Finding the biaxial strain in the (0001) plane that gives PtSb (NiAs type) its target volume per atom

The question for PtSb (NiAs type) is at which biaxial strain in the (0001) plane its volume per atom reaches 21.915 Å³, within 0.050 Å³. We answer it with PBE calculations in SIESTA. For this study, runs are limited to -2, -1, 0, +1 and +2 %, with nothing in between.

The first run, at 0 %, gives 21.691 Å³. So far the result is too low. We know that stretching a crystal usually gives it more volume, so that points to +2 % as the next setting. It gives 22.241 Å³. A straight line through the last two runs reaches the target at about +0.8 %. The nearest available setting is +1 %, which gives 21.940 Å³. The search ends here, since this is within the tolerance. Total: three runs.